Sought is the pressure that brings the mean nearest-neighbour distance of TiTaMoC3 (P3m1) to 2.178 Å, to within 0.002 Å, as calculated with r2SCAN in VASP. At settings other than 0, 4, 8, 12 and 16 GPa, no runs are possible.

Run one is made at 0 GPa and gives 2.187 Å. So far the result is too high, and pressure usually brings the atoms closer together. This points to 8 GPa as the next setting. It gives 2.169 Å. From the last two runs, a linear estimate gives about 4.0 GPa. Of the settings available, 4 GPa is nearest: 2.178 Å. This is within the tolerance, so the search ends here.